# Finding the strain along [001] under uniaxial stress at which Nb2O5 (C2/m) reaches a target refractive index

Task: find the strain along [001] under uniaxial stress that gave Nb2O5 (C2/m) a refractive index of 2.33, to within 0.01. The calculations were done with PBEsol in the unnamed code. Only -3, -2, -1 and 0 % were open to calculation, so the answer had to be chosen from among these values.

We began at 0 % and obtained 2.29. With the first run at the end of the available range and its result too low, every remaining candidate lay on one side. We took -1 % next and obtained 2.32. The value was within the tolerance of the target, which ended the search.